Adjusting the shear strain between [11-20] and [1-100] to reach a target mean nearest-neighbour distance in ZrHf2S6 (P-3m1)

In this example, the shear strain between [11-20] and [1-100] is sought at which the mean nearest-neighbour distance of ZrHf2S6 (P-3m1) reaches 2.5438 Å, within 0.0010 Å. The question is answered by calculations with PBE+D3(BJ) in GPAW 26.7.0. The choice of settings is limited, since a run can be set up only at 0, +1.5, +3 and +4.5 %.

The search is started at +4.5 %, where 2.5287 Å is obtained. The first run was made at an end of the range, and the value obtained was too low. Only the settings on one side therefore remain, so +1.5 % is tried next. It gives 2.5401 Å. A linear estimate from the last two runs puts the target at about +0.5 %. Since the nearest setting that can be used is 0 %, the next run is made there. It gives 2.5460 Å. No available setting gives a result within the tolerance. The target, 2.5438 Å, falls between the results of 0 % and +1.5 %, which are adjacent settings. Of these, 0 % comes closest, with 2.5460 Å. If a straight line is drawn between the two results, it meets the target at roughly +0.6 %.